The question addressed here was at which strain along [010] under uniaxial stress the band gap of TaNbAl2O8 (Cm) would equal 3.61 eV to within 0.01 eV. It was answered with PBEsol calculations in GPAW. The grid of settings comprised -4.5, -3, -1.5 and 0 % only.

The initial setting was -3 %, giving 3.71 eV. Since the value was above the target and one run gave no indication of direction, a second calculation was performed at -1.5 %, yielding 3.67 eV. A straight line through the last two runs reached the target at about +0.8 %. The nearest available setting was 0 %, which gave 3.62 eV. This agreed with the target of 3.61 eV within the tolerance, and no more runs were needed after three runs.